Crystals that contain silicon: picking a crystal with the desired minimum optical phonon frequency

The question is which of these 14 crystals that contain silicon has a minimum optical phonon frequency of 115.7 cm⁻¹, within 7.0 cm⁻¹. The minimum optical phonon frequency is calculated with PBEsol in GPAW, one candidate at a time.

The table lists the bulk modulus for each candidate, as obtained in earlier calculations.

| candidate | structure | bulk modulus (GPa) |
|---|---|---|
| Zr3Ti3SiGe2 | P-62m | 143.51 |
| Ni3Si | Cu3Au type | 241.33 |
| Si9Ge | I-4 | 91.37 |
| CaMgSi | P4/nmm | 51.22 |
| TiTaSi2 | R-3m | 144.62 |
| BeCdSi2As4 | I-4 | 74.10 |
| Si2GeSnO8 | P2/m | 255.16 |
| Si5Ge | Imm2 | 89.79 |
| Si3C5 | P-43m | 251.50 |
| HfPdSi | half-Heusler | 159.87 |
| TaWSi2Ge2 | P4mm | 195.12 |
| Si2Ge2SnC | P3m1 | 90.66 |
| SiGePb | C2/m | 54.58 |
| CdSiAs2 | I-42d | 67.94 |

Earlier results for crystals that contain silicon show that those with a higher bulk modulus mostly have a higher minimum optical phonon frequency. That guides the choice of the next candidate.

I started with CdSiAs2 and got a minimum optical phonon frequency of 45.3 cm⁻¹. To bring the value up, the next candidate has a higher bulk modulus: Zr3Ti3SiGe2 (143.51 GPa). The result is 143.1 cm⁻¹. The result is above the target, so I moved to a crystal with a lower bulk modulus, namely Si9Ge at 91.37 GPa. It gives 145.7 cm⁻¹. Si9Ge broke the rule of thumb and moved the result away from the target, so more than the bulk modulus is involved. The search continues. To bring the value down, the next candidate has a lower bulk modulus: BeCdSi2As4 (74.10 GPa). The result is 70.8 cm⁻¹. The straight line through the two most recent results crosses the target at a bulk modulus of about 84.45 GPa. Si5Ge, at 89.79 GPa, is the closest candidate left and gives 111.8 cm⁻¹. That matches the target within the tolerance, so the search stops with this crystal.